For Cd3Pb3Se4S2 (P4mm), the biaxial strain in the (110) plane that gives an in-plane stress of -2.2 GPa, within 0.2 GPa, is sought with PET-OMat-S calculations in UPET 0.3.1. Only the settings -1.6, -0.8, +0.8 and +1.6 % are available for runs.

The search starts at -0.8 % and gets -1.0 GPa.

So far the result is too high, and more stretching needs more tensile stress. The search therefore moves to -1.6 %: -2.2 GPa. This is within tolerance. Result: -2.2 GPa at -1.6 %, after two runs.